Which biaxial strain in the (0001) plane gives ZnSiN2 (R3m) a mean nearest-neighbour distance of 1.754 Å, within 0.001 Å? Runs with PBEsol in GPAW 26.7.0 settle this. The available settings are -4.5, -3, -1.5 and 0 %. Runs cannot be performed anywhere else.

Run 1 at 0 %: 1.781 Å. The value so far is too high. Since stretching a crystal usually moves its atoms apart, the next setting to try is -3 %, which gives 1.763 Å. A straight line through the two latest results meets the target near -4.5 %, so the next run is at -4.5 %: 1.754 Å. This falls within the tolerance, which ends the search.